The task: find the pressure at which GaBP2 (P3m1) has a density of 3.87 g/cm³, to within 0.01 g/cm³. We compute with WC in Quantum ESPRESSO. Runs are possible at 0, 1.5, 3 and 6 GPa, and at no other setting.

The first run, at 0 GPa, gives 3.77 g/cm³.

We know that pressure raises the density. With the current value too low, this points to 3 GPa, which yields 3.87 g/cm³.

This matches the target 3.87 g/cm³ within the tolerance, so no further run is needed. The search uses two runs.